InAgO2 (R-3m): finding the right biaxial strain in the (0001) plane for a target density

Goal for InAgO2 (R-3m): find the biaxial strain in the (0001) plane at which its density reaches 7.37 g/cm³, within 0.01 g/cm³. We calculate this with PET-MAD-S 1.6+D3(BJ) in UPET 0.3.1. The available settings are limited to -1, -0.5, 0, +0.5 and +1 %, and the answer must be sought among these.

We started at +1 % and got 7.16 g/cm³.

+0.5 % is the next setting to try, since the current value is too low and stretching a crystal usually lowers its density. It comes out at 7.21 g/cm³.

A straight line through the last two runs hits the target at about -1.10 %. The nearest available setting is -1 %, which gives 7.37 g/cm³.

That matches 7.37 g/cm³ within the tolerance. Search finished.